This protocol describes a search through 12 crystals that contain niobium for a longitudinal speed of sound of 6.426 km/s, within 0.070 km/s. The candidates are calculated one by one with SevenNet at the SevenNet-0 level.

Before the search, the mean atomic mass of each candidate is available. The values are these:

\begin{tabular}{lrr}
\hline
candidate & structure & mean atomic mass (u) \\
\hline
NbN & NiAs type & 53.5 \\
LuScTaNbO8 & P2 & 51.8 \\
NbFe6Si6 & P6/mmm & 45.9 \\
Nb3Sb & Pm-3n & 100.1 \\
HfNbB2 & R-3m & 73.3 \\
Sc2TaNbO8 & Immm & 41.0 \\
TaNbRuO6 & C2/m & 52.3 \\
HfTiNb2Si8 & P2 & 53.1 \\
Zr3NbO8 & R-3m & 41.2 \\
SrNb2PbO6 & P4/mmm & 57.7 \\
TaNbC & P3m1 & 95.3 \\
ZrNbSi4 & C2/m & 49.4 \\
\hline
\end{tabular}

Earlier results for crystals that contain niobium show that those with a higher mean atomic mass mostly have a lower longitudinal speed of sound. This guides the choice of the next candidate.

We start with Sc2TaNbO8 and obtain a longitudinal speed of sound of 7.153 km/s.

The value exceeds the target. A candidate with a higher mean atomic mass is SrNb2PbO6 (57.7 u), and its result is 5.961 km/s.

A straight line through the last two results puts the target at a mean atomic mass of about 51.2 u. Of the remaining candidates, LuScTaNbO8 (51.8 u) comes nearest. It gives 5.702 km/s.

The result for LuScTaNbO8 moved away from the target, against the rule of thumb. So the mean atomic mass is not all that counts. We continue the search. Since we are below the target, we move to a lower mean atomic mass. Zr3NbO8, at 41.2 u, gives 7.401 km/s.

Linear estimate from the last two points: a mean atomic mass of about 47.3 u. The closest remaining candidate is NbFe6Si6, at 45.9 u, and it yields 6.514 km/s.

A straight line through the two latest points gives a mean atomic mass of about 46.4 u. The nearest candidate left is ZrNbSi4 (49.4 u), which gives 6.412 km/s.

Hence this crystal is the one we set out to find, and the search ends.